Steering Si4Ge (R3m) towards a target band gap through the shear strain between [11-20] and [1-100]

The aim here is to find the shear strain between [11-20] and [1-100] at which Si4Ge (R3m) has a band gap of 0.156 eV, give or take 0.010 eV, using calculations with PBEsol in VASP. The calculations can only be run at a fixed set of settings, however: 0, +1.12, +2.25 and +3.38 %.

A first calculation at 0 % comes out at 0.418 eV.

The search began at an extreme setting, and the result came out too high. That leaves settings on one side only. Trying +2.25 % next gives 0.251 eV.

If the last two results are joined by a straight line, the target lies at about +3.5 %. The nearest setting available, +3.38 %, gives 0.151 eV.

Close enough to the target of 0.156 eV, that result ends the search.

The table that follows brings together every run mentioned so far, in the order in which it was made.

<table>
<tr><th>strain (%)</th><th>band gap (eV)</th></tr>
<tr><td>0</td><td>0.418</td></tr>
<tr><td>2.25</td><td>0.251</td></tr>
<tr><td>3.38</td><td>0.151</td></tr>
</table>